Question: which of 10 crystals of the Cu3Au type that contain silver has a density of 9.556 g/cm³, within 0.200 g/cm³? The density is calculated for one candidate at a time with PET-OMat-S in UPET 0.3.1.

The mean atomic mass is already known for each candidate:

| candidate | mean atomic mass (u) |
|---|---|
| Nb3Ag | 96.65 |
| AgRh3 | 104.15 |
| Hf3Ag | 160.84 |
| NiAg3 | 95.58 |
| Zr3Ag | 95.39 |
| Co3Ag | 71.17 |
| FeAg3 | 94.86 |
| Ag3Pd | 107.51 |
| AgPt3 | 173.28 |
| Ta3Ag | 162.68 |

Guide for the search: in crystals of the Cu3Au type that contain silver, earlier results pair a higher mean atomic mass mostly with a higher density.

First candidate: NiAg3, with a density of 9.944 g/cm³.

The result is too high. The next candidate is FeAg3, with a lower mean atomic mass of 94.86 u. It gives 9.418 g/cm³.

The target was 9.556 g/cm³, and this crystal meets it. Search stopped after two runs.